Finding the biaxial strain in the (001) plane at which BaSrZr2O6 (P4/mmm) reaches a target mean nearest-neighbour distance

At which biaxial strain in the (001) plane the mean nearest-neighbour distance of BaSrZr2O6 (P4/mmm) comes to 2.234 Å, within 0.002 Å, is settled here by calculations with PBEsol in VASP. Only the settings -2, -1, 0, +1 and +2 % were available for the runs.

First, 0 % is tried, giving 2.244 Å. It is known that stretching a crystal usually moves its atoms apart. With the present value too high, the next run therefore uses −2 %, which yields 2.221 Å.

The last two runs, joined by a straight line, place the target at about −0.9 %. At −1 %, the nearest setting to that, the result is 2.235 Å. This is within the tolerance, so the search ends here.